This page records a search for the biaxial strain in the (0001) plane that brings the mean nearest-neighbour distance of Fe3GeSn (R3m) to 2.5518 Å (tolerance 0.0010 Å), using MACE-MPA-0 as implemented in MACE. Only the following settings can be computed: -2.25, -1.5, -0.75 and 0 %.

A first calculation at 0 % gives a value of 2.5570 Å.

So far the value is too high. It is known that stretching a crystal usually moves its atoms apart. The search therefore continues with -1.5 %, and the result is 2.5424 Å.

A linear estimate from the last two results places the target near -0.53 %, so the next run is made at -0.75 %, yielding 2.5524 Å.

This result is close enough to the target, within the stated tolerance, and the search ends at this point.